Aim of this experiment: find, among 10 crystals that contain nitrogen, one with a mean nearest-neighbour distance of 1.980 Å (tolerance 0.020 Å). Method: SevenNet-0 in SevenNet, one candidate after the other. We already know the mean atomic mass of all candidates, as listed here.

\begin{tabular}{lrr}
\hline
candidate & structure & mean atomic mass (u) \\
\hline
Pb2NCl & R-3m & 116 \\
Hf3CN2 & P-3m1 & 96 \\
Ga3SbN2 & P3m1 & 60 \\
La2AsN & P4/nmm & 92 \\
BaZrN2 & R-3m & 64 \\
Sc3GaN4 & C2/m & 33 \\
ZrN & NiAs type & 53 \\
MgZnGa4N4F4 & F-43m & 36 \\
Zr6CN5 & C2/m & 52 \\
YScAl2In2N6 & P3m1 & 42 \\
\hline
\end{tabular}

Among crystals that contain nitrogen, a higher mean atomic mass mostly goes with a larger mean nearest-neighbour distance, as earlier results show. We use this to choose which candidate to calculate. For Ga3SbN2, the first candidate, the mean nearest-neighbour distance is 2.149 Å. We are above the target and go to a lower mean atomic mass: the calculation for MgZnGa4N4F4, with a mean atomic mass of 36 u, yields 1.976 Å. This crystal is therefore the one we were looking for, and the search ends after two runs.